PBEsol calculations in VASP, one candidate at a time, seek an effective hole mass of 0.317 mₑ (within 0.040 mₑ) among 11 crystals that contain gallium. The minimum direct gap of each candidate is known from earlier calculations:

```json
[
  {"candidate": "AlGaB3N5 (R3m)", "minimum direct gap (eV)": 3.318},
  {"candidate": "Al3GaSb4 (P-43m)", "minimum direct gap (eV)": 0.658},
  {"candidate": "GaCuSi2O6 (C2/c)", "minimum direct gap (eV)": 2.195},
  {"candidate": "Sc4GaIn3N8 (Pm)", "minimum direct gap (eV)": 1.220},
  {"candidate": "AlGaS3 (Pmn2_1)", "minimum direct gap (eV)": 1.436},
  {"candidate": "ScGa3C3 (P6_3/mmc)", "minimum direct gap (eV)": 1.529},
  {"candidate": "GaInB2N4 (Cm)", "minimum direct gap (eV)": 1.907},
  {"candidate": "Li2AlGaO4 (C2/m)", "minimum direct gap (eV)": 5.005},
  {"candidate": "Ga3InN4 (I-42m)", "minimum direct gap (eV)": 0.987},
  {"candidate": "Al3Ga2As3P2 (Imm2)", "minimum direct gap (eV)": 1.284},
  {"candidate": "AlGaIn2Te6 (P1)", "minimum direct gap (eV)": 0.597}
]
```

Earlier results for crystals that contain gallium show that a larger minimum direct gap mostly goes with a larger effective hole mass. This guides the choice among the candidates. The search starts with GaCuSi2O6, whose effective hole mass comes out as 4.913 mₑ. The result is too high, so AlGaIn2Te6 follows, with a smaller minimum direct gap of 0.597 eV. It yields 0.298 mₑ. The value falls inside the tolerance, so the search stops with this crystal.